Search over biaxial strain in the (0001) plane for a target volume per atom in BaSrPt10 (P6/mmm)

Goal: find the biaxial strain in the (0001) plane at which BaSrPt10 (P6/mmm) has a volume per atom of 18.9 Å³ within 0.1 Å³, using PBE calculations in VASP. Runs are possible only at -2, -1, 0, +1 and +2 %.

The search begins at 0 %, with a result of 19.4 Å³. So far the result is too high. Because stretching a crystal usually gives it more volume, the search turns to -1 %. The run there gives 19.2 Å³. Following a straight line through the last two runs leads to about -2.5 %. At -2 %, nearest to that, the result is 18.9 Å³. That meets the target of 18.9 Å³: -2 %, with 18.9 Å³, after three runs.